I look for the pressure that gives TiSe2 (CdI2 type) a lattice parameter c of 5.7551 Å, within 0.0200 Å. Method: optB88-vdW, run in CP2K 2026.2. My choice is limited to 0, 1.5, 3 and 6 GPa.

I start at 0 GPa. It gives 6.1429 Å. I need to correct a value that is too high. Given that pressure usually shortens the lattice parameters, the setting to try is 1.5 GPa. It yields 5.9816 Å. A straight line through the last two runs reaches the target at about 3.6 GPa. The nearest setting available is 3 GPa, which gives 5.8805 Å. The last two points, joined by a straight line, put the target near 4.9 GPa. Closest available: 6 GPa. It gives 5.7505 Å. That is within the tolerance, so I stop here.